# Which pressure gives CsLuC2O6 (C2/c) the band gap we want

The question is at which pressure the band gap of CsLuC2O6 (C2/c) reaches 5.11 eV, within 0.01 eV. I answered it with MS2 calculations in VASP 6.6.1. At the moment the only settings I can compute are 0, 5, 10 and 20 GPa.

At 5 GPa, the first result is 4.99 eV. That is too low. One run doesn't show which way to go, so I made a second one at 0 GPa. It gives 4.89 eV. A linear estimate through the last two runs points to about 11.0 GPa. 10 GPa is the nearest setting available, and it gives 5.07 eV. The direction was right, the distance too short. The next run, at 20 GPa, gives 5.11 eV. This is close enough to 5.11 eV. The search ends after four runs.